# The minimum direct gap of MgO (rock salt) as a function of biaxial strain in the (111) plane

My aim in this section is to find the biaxial strain in the (111) plane at which MgO (rock salt) attains a minimum direct gap of 6.36 eV, to within 0.03 eV. The calculations were done with HSE06@PBE, using GPAW 26.7.0. Before these calculations, I relaxed the structures with a different method, PBE. The available data are limited to the settings -1.6, -0.8, 0, +0.8 and +1.6 %.

I started the search at +0.8 %, where the value comes out as 6.06 eV. The value is below the target, and a single run does not show which way to go. A second calculation at 0 % gives 6.24 eV. A straight line through the last two runs reaches the target at about −0.53 %. The nearest available setting is −0.8 %, and there I obtain 6.35 eV. The result falls within the tolerance, and three runs were enough to reach it.